### Identifying a crystal of specified mean nearest-neighbour distance among crystals of space group P4/mmm that contain rhodium

Among 16 crystals of space group P4/mmm that contain rhodium, one with a mean nearest-neighbour distance within 0.01 Å of 2.48 Å is sought. Calculations are performed with PET-OMAD-S in UPET for a single candidate at a time.

The following table gives the known mean atomic mass for every candidate.

| candidate | mean atomic mass (u) |
|---|---|
| Al8Co3Ni4Rh | 45.65 |
| NbRh | 97.91 |
| NbAg2Rh | 102.89 |
| Al2NiRh | 53.89 |
| AlRh2Mo | 82.19 |
| Ti2Al2RhRu3 | 69.48 |
| VRh6Sb | 98.77 |
| Al4CuRh | 45.73 |
| Sc2AgRh | 75.17 |
| TiRh2W | 109.38 |
| TiRh | 75.39 |
| TaRh2Ir | 144.75 |
| PtRh | 149.00 |
| ScAl2Rh | 50.46 |
| TaCo2Rh | 100.43 |
| ZnAlRh2 | 74.55 |

The choice of candidates is guided by earlier results for crystals of space group P4/mmm that contain rhodium, in which a higher mean atomic mass mostly accompanies a larger mean nearest-neighbour distance.

The first candidate is Al2NiRh, with a calculated mean nearest-neighbour distance of 2.54 Å. This is too high, so a crystal with a lower mean atomic mass is taken next. The choice is Al8Co3Ni4Rh, with a mean atomic mass of 45.65 u, and it gives 2.47 Å. It is thus the crystal that was sought, and the search ends here.